### Which biaxial strain in the (001) plane gives NiCu3 (C2/m) the wanted Fermi velocity

The goal is the biaxial strain in the (001) plane that brings the Fermi velocity of NiCu3 (C2/m) to 4.95 ×10⁵ m/s, with a tolerance of 0.01 ×10⁵ m/s. The runs use PBEsol in VASP 6.6.1. The available runs cover 0, +0.75, +1.5 and +2.25 % and no other settings.

A first run at 0 % returns 5.08 ×10⁵ m/s.

An extreme setting gives the first value, and that value is too high. The search therefore continues on the one remaining side with +1.5 %, which returns 4.95 ×10⁵ m/s. With the result inside the tolerance around the target of 4.95 ×10⁵ m/s, the search finishes after two runs.